This search runs through 10 crystals that contain sulfur, one rev-vdW-DF2 calculation in VASP 6.6.1 at a time, until a density of 3.67 g/cm³, within 0.20 g/cm³, turns up. The mean atomic mass of every candidate is already known, as the table below lists.

| candidate | mean atomic mass (u) |
|---|---|
| PbSnS2 (Cm) | 97.5 |
| Ge3SO6 (Cmcm) | 34.6 |
| SnS (zinc blende) | 75.4 |
| HgPbSeS (P3m1) | 129.7 |
| Pt2Mo2Te3Se4S (Pm) | 109.4 |
| Ta2PdS6 (C2/m) | 73.4 |
| Nb2W2Te7S (Cm) | 123.2 |
| ZnGeCS (Pmm2) | 45.5 |
| Zr2WSnS8 (P3m1) | 61.8 |
| ReMoS4 (R3m) | 68.4 |

Among crystals that contain sulfur, a higher mean atomic mass mostly goes with a higher density, according to earlier results. The search uses this to pick its next candidate.

For ZnGeCS, the first candidate, the calculation returns 4.78 g/cm³.

Since the value lies above the target, we choose Ge3SO6 for its lower mean atomic mass, 34.6 u. Its result is 3.87 g/cm³.

With that, the search finds its crystal and ends.